We search 14 crystals of space group P3m1 for one with an elastic constant C33 of 371.1 GPa within 10.0 GPa, calculating elastic constant C33 with MACE-MPA-0 in MACE 0.3.16 for one candidate at a time. For each candidate, the mean nearest-neighbour distance is available from earlier calculations and is given in the table below.

| candidate | mean nearest-neighbour distance (Å) |
|---|---|
| ZnBeCdS3 | 2.26 |
| Mg6TeSe3S2 | 2.56 |
| Al7Si7Ge2 | 2.44 |
| AlGa2N3 | 1.94 |
| ZnBeTe2 | 2.52 |
| AlGa2In3Sb6 | 2.74 |
| KLaZnH6 | 1.99 |
| Cu5AuI6 | 2.64 |
| SiSnC4 | 1.78 |
| Co2NiSi2 | 2.29 |
| TaNbCrC3 | 2.15 |
| Zn3HgTe2S2 | 2.50 |
| CuAgPtIr | 2.71 |
| In3NiAg | 2.75 |

For crystals of space group P3m1, a lower elastic constant C33 is mostly found together with a larger mean nearest-neighbour distance, according to earlier results. Candidates are chosen accordingly.

For ZnBeTe2, the first candidate, the calculated elastic constant C33 is 115.5 GPa. The value falls short of the target. AlGa2N3, whose mean nearest-neighbour distance is smaller at 1.94 Å, is calculated next. It gives 369.3 GPa. With this result, the crystal matching the target of 371.1 GPa is found.